The goal was to identify which of 11 crystals of two elements has a mean nearest-neighbour distance of 2.5300 Å to within 0.0200 Å. For this purpose, the mean nearest-neighbour distance was calculated with SCAN in VASP, one candidate after another.

For all candidates, the mean atomic mass is available in advance and is summarized below.

```
candidate    structure  mean atomic mass (u)
ZrC        zinc blende                    52
Mo2B            I4/mcm                    68
SiGe             P-6m2                    50
FeSi2           P4/mmm                    37
NiP2              Pa-3                    40
B2O3            P3_121                    14
HfSi2           I4/mmm                    78
HfO2          P4_2/mnm                    70
CdS           wurtzite                    72
HgS        zinc blende                   116
Ti8C5             R-3m                    34
```

For crystals of two elements, a higher mean atomic mass has mostly been found alongside a larger mean nearest-neighbour distance in earlier results, which informed the order in which candidates were examined.

1. The first candidate, HfO2, gives a mean nearest-neighbour distance of 2.0703 Å.
2. This is below the target, so we turned to a crystal with a higher mean atomic mass, namely HgS (116 u), which gives 2.5560 Å.
3. This is above the target, so we turned to a crystal with a lower mean atomic mass, namely HfSi2 (78 u), which gives 2.6587 Å.
4. The result for HfSi2 did not follow the expected trend and moved away from the target, a reminder that the mean atomic mass is not all that matters. The search went on from there. As the value lies above the target, the search continued with CdS, which has a lower mean atomic mass of 72 u and gives 2.5382 Å.

This candidate is accordingly the crystal in question, which brought the search to an end.